The question is which of 12 crystals that contain magnesium has a band gap of 1.284 eV, within 0.060 eV. The band gap is calculated with PBE in Quantum ESPRESSO, one candidate at a time.

The following values of the formation energy were calculated earlier. There is one per candidate.

<table>
<tr><th>candidate</th><th>structure</th><th>formation energy (eV/atom)</th></tr>
<tr><td>LaMgTl</td><td>P-62m</td><td>-0.38</td></tr>
<tr><td>Mg2Zn5CdTe8</td><td>R3m</td><td>-0.54</td></tr>
<tr><td>Mg3TeS2</td><td>P3m1</td><td>-1.19</td></tr>
<tr><td>CaMgFeH6</td><td>F-43m</td><td>-0.41</td></tr>
<tr><td>Mg3ZnO4</td><td>Cm</td><td>-2.33</td></tr>
<tr><td>MgGeN2</td><td>R3m</td><td>-0.36</td></tr>
<tr><td>Mg5ZnS6</td><td>Cmmm</td><td>-1.28</td></tr>
<tr><td>Mg4ZnPd</td><td>C2/m</td><td>-0.30</td></tr>
<tr><td>MgPb3</td><td>P-6m2</td><td>-0.01</td></tr>
<tr><td>MgZnSe2</td><td>R3m</td><td>-0.96</td></tr>
<tr><td>Li2MgSiO4</td><td>P-3m1</td><td>-1.66</td></tr>
<tr><td>Mg3Zn3TeSe3S2</td><td>P31m</td><td>-0.96</td></tr>
</table>

Among crystals that contain magnesium, a higher formation energy usually goes with a smaller band gap. The search uses this to pick the next candidate. The first candidate is Mg4ZnPd. Its band gap comes out as 0.000 eV. This is too low. So a crystal with a lower formation energy is next: Mg5ZnS6, with -1.28 eV/atom. It gives 1.348 eV. The last two results, joined by a straight line, suggest a formation energy of about -1.23 eV/atom. Mg3TeS2 is nearest among those left, at -1.19 eV/atom. It gives 1.293 eV. This crystal reaches 1.284 eV within the tolerance. The search stops here.